### Search among crystals of space group P4/m for a given density of states near the Fermi level

Among 9 crystals of space group P4/m, we search for one with a density of states near the Fermi level of 0.20 states/eV per atom, within 0.02 states/eV per atom. Candidates are calculated one at a time with PBE in CP2K. From earlier calculations, the candidates have the following volumes per atom.

```
candidate  volume per atom (Å³)
ReMoS6                     20.8
CrReS6                     19.5
Y4Pd4SiBi                  22.1
CrReSe6                    24.1
LaScB4C4                   10.6
LaYB4C4                    11.0
Al5CoRh4                   13.2
Y4AlPd4Bi                  22.5
Y4InPd4Bi                  22.9
```

Among crystals of space group P4/m, a larger volume per atom has mostly gone with a higher density of states near the Fermi level in earlier results. The search uses this as a guide. First, Y4InPd4Bi is calculated: 0.65 states/eV per atom. The result is too high. Next is LaScB4C4, whose volume per atom is smaller (10.6 Å³), giving 0.20 states/eV per atom. This lies within tolerance, so this crystal is the one sought.